This section determines, by PBEsol calculations in VASP 6.6.1, the pressure that brings the lattice parameter c of LaYGa2O6 (P4/mmm) to 7.5791 Å with a tolerance of 0.0040 Å. It should be borne in mind that the workflow permits runs at 0, 2, 4 and 6 GPa alone.

Run one is made at 0 GPa and gives 7.6526 Å. It is known that pressure usually shortens the lattice parameters. With the present value too high, the search therefore moves to 2 GPa, which returns 7.6272 Å. Fitting a straight line to the last two results puts the target at roughly 5.8 GPa. The closest setting that can be used is 6 GPa, and it gives 7.5797 Å. The result is within tolerance, which concludes the search.

For reference, the runs are summarised below in the sequence in which they were made.

```
pressure (GPa)   c (Å)
0               7.6526
2               7.6272
6               7.5797
```